# Searching crystals that contain cadmium for a crystal with the band gap I need

Among 8 crystals that contain cadmium, I looked for one with a band gap of 0.999 eV (within 0.070 eV), calculating the candidates one after another with PBEsol in GPAW. Before these calculations, all structures had been relaxed with PBE.

The mean atomic mass, known beforehand for all candidates, is given in the table below.

\begin{tabular}{lrr}
\hline
candidate & structure & mean atomic mass (u) \\
\hline
Be2CdHgTe4 & P3m1 & 105.2 \\
CdSiO3 & R32 & 37.7 \\
Cd2TeSe & Amm2 & 107.8 \\
Cs2CdPbCl6 & P4/mmm & 79.8 \\
Cd2AsBr & P3m1 & 94.9 \\
Be2CdHgS4 & P3m1 & 57.4 \\
CdCO3 & R-3c & 34.5 \\
Be2CdHgSe4 & P3m1 & 80.9 \\
\hline
\end{tabular}

Among crystals that contain cadmium, earlier results indicate that a higher mean atomic mass usually goes with a smaller band gap. That trend is used to guide the search. For the first candidate, Be2CdHgSe4, the calculated band gap is 0.485 eV. Being too low, this calls for a candidate with a mean atomic mass that is lower. Be2CdHgS4, at 57.4 u, gives 1.045 eV. This is the crystal we were looking for, so the search stops here.